Among 9 crystals that contain silicon, I looked for one with a band gap of 4.863 eV, within 0.200 eV. I calculated the band gap with PBE in Quantum ESPRESSO, one candidate at a time. All structures come from an earlier relaxation with LDA, and I used them as they were. Here are the candidates with their mean atomic mass, which I had before the search.

| candidate | structure | mean atomic mass (u) |
|---|---|---|
| ZrSiO4 | I4_1/amd | 30.55 |
| Si5PbN8 | Pm | 32.83 |
| ZrHfSiO6 | P2 | 43.75 |
| SiSe2 | Fdd2 | 62.01 |
| La2Mn3AuSi4 | P-4m2 | 75.19 |
| Hf2Ni2SiGe | Pmn2_1 | 95.85 |
| Zn4Si3GeSb8 | P-4 | 87.03 |
| NbSiC2 | P6_3mc | 36.25 |
| ZrSiN2O | Cm | 32.66 |

The choice of candidates follows earlier results for crystals that contain silicon: there, those whose mean atomic mass is higher mostly have a band gap that is smaller.

The search began with Hf2Ni2SiGe, which gave a band gap of 0.000 eV. Since the result was too low, the next candidate needed a lower mean atomic mass. I chose Si5PbN8, with 32.83 u, and got 1.701 eV. That is too low, so I moved to a crystal with a lower mean atomic mass: ZrSiO4, at 30.55 u. It gave 4.873 eV. The value is close enough to 4.863 eV, so this crystal is the one I wanted, found after three runs.